## Biaxial strain in the (001) plane as a control parameter for the density of LaC2 (I4/mmm)

The biaxial strain in the (001) plane at which the density of LaC2 (I4/mmm) reaches 5.56 g/cm³, within 0.01 g/cm³, was determined from PBEsol calculations performed with SIESTA. No runs are possible at settings other than -1, 0, +1 and +2 %.

The first calculation, performed at 0 %, yielded 5.45 g/cm³.

The value obtained so far was too low. Since stretching a crystal usually lowers its density, the search moved to -1 %, which gave 5.56 g/cm³.

This is within the tolerance, and the search was therefore ended.